# Thickness of a film with (001) faces required for a specified work function in AlAs (rock salt)

At which thickness of a film with (001) faces does the work function of AlAs (rock salt) come to 4.881 eV, within 0.005 eV? Calculations with PBE in PySCF 2.15.1 answer this. Runs are available only at the following settings: 8, 10.6, 13.3 and 15.9 Å.

The first run, at 15.9 Å, gives 4.866 eV. The extreme setting used first gave a value below the target, so the search continues on one side only, with 10.6 Å. The result is 4.939 eV. Since the target falls between the values at 10.6 Å and 15.9 Å, 13.3 Å is chosen next. Result: 4.879 eV. This is within tolerance of the target, and the search ends.